The question is which biaxial strain in the (0001) plane brings the density of PbS (P6_3mc) to 6.70 g/cm³, within 0.01 g/cm³. Calculations with rev-vdW-DF2 in VASP 6.6.1 answer it. The available settings are -2, -1, 0, +1 and +2 %. No others can be run.

The first run, at 0 %, gives 6.74 g/cm³. The value so far is too high. It is known that stretching a crystal usually lowers its density. This points to +2 %. The run there gave 6.67 g/cm³. A straight line through the last two results points to roughly +1.1 %. The next run uses +1 %, the nearest setting. It yields 6.70 g/cm³. This is close enough to 6.70 g/cm³. The search is complete.

All runs appear below in the order in which they were made.

```
strain (%)  density (g/cm³)
0                      6.74
2                      6.67
1                      6.70
```